# A crystal with a target longitudinal speed of sound from a set of crystals of space group Pmm2 that contain palladium

One candidate at a time, EAM calculations in LAMMPS 22 Jul 2025 give the longitudinal speed of sound of 13 crystals of space group Pmm2 that contain palladium, until one reaches 5.11 km/s within 0.03 km/s. Each candidate's mean nearest-neighbour distance, as obtained in earlier calculations, is given in the table.

| candidate | mean nearest-neighbour distance (Å) |
|---|---|
| FeCoNiPd | 2.5321 |
| Fe4Ni2PdPt | 2.5566 |
| Co6CuPd | 2.5042 |
| Fe2NiPd | 2.5594 |
| Fe3NiPdPt | 2.5448 |
| Co2Ni6Pd3Pt | 2.5444 |
| AgAuPd2 | 2.7911 |
| CoNi2Pd | 2.5403 |
| Co2Ni2CuPd3 | 2.5614 |
| Fe3Ni4Pd4Pt | 2.5459 |
| FeCo2Pd3 | 2.5913 |
| Fe2Ni3Pd2Pt | 2.5492 |
| Co2Ni2Cu3Pd | 2.5166 |

In crystals of space group Pmm2 that contain palladium, earlier results link a larger mean nearest-neighbour distance mostly to a lower longitudinal speed of sound. This trend guides which candidate comes next. The longitudinal speed of sound of Fe4Ni2PdPt, the first candidate, comes out as 4.44 km/s. This is too low, so a crystal with a smaller mean nearest-neighbour distance is next: Co2Ni2Cu3Pd, at 2.5166 Å. It gives 4.75 km/s. The result is too low. Next is Co6CuPd, whose mean nearest-neighbour distance is smaller (2.5042 Å), giving 5.12 km/s. This is within tolerance of the target, 5.11 km/s, so this crystal is the one sought. The search took three runs.